Which of the films that contain bromine reaches a chosen minimum direct gap

Using LDA in VASP 6.6.1, we calculate the minimum direct gap of 8 films that contain bromine one after the other until one reaches 3.640 eV within 0.090 eV.

The following table gives, for every candidate, the mean nearest-neighbour distance known from earlier calculations.

```
candidate          crystal structure                               film  mean nearest-neighbour distance (Å)
K2BrCl(10-10)                   R-3m                              6.4 Å                                2.965
RbBr(110)                  CsCl type                             11.2 Å                                3.410
BaSrCuBrO2(11-20)                R3m                              4.1 Å                                2.155
MgSn2Br6(10-10)                P-31m                             12.2 Å                                2.685
Na4Br2O(001)                  I4/mmm                             14.5 Å                                2.425
CsPbBr3(010)                    Pnma                              4.5 Å                                2.979
Si3Br(0001)                        –  10 Å, H-capped, Br at the surface                                2.280
Li5Br2Cl3(11-20)                R-3m                              3.6 Å                                2.296
```

Within films that contain bromine, a crystal with a larger mean nearest-neighbour distance mostly also has a larger minimum direct gap, according to earlier results. The choice of the next candidate rests on this. The first candidate is Na4Br2O(001), and its minimum direct gap comes out as 2.149 eV. Since the result falls short of the target, the next candidate has a larger mean nearest-neighbour distance. We take K2BrCl(10-10) (2.965 Å) and find 3.588 eV. The result meets the target of 3.640 eV, so this crystal is the one sought.